At which pressure does the band gap of Al3AsP2 (P3m1) come to 1.21 eV, within 0.01 eV? I used PBEsol calculations in Quantum ESPRESSO 7.5 to find out. Only the settings 0, 1, 2 and 4 GPa are open to calculation here.

A first calculation at 2 GPa gives 1.16 eV.
Since the result is too low and one run cannot show the direction, I ran a second calculation at 0 GPa. The result is 1.21 eV.
With this result the search is finished, after two runs in total.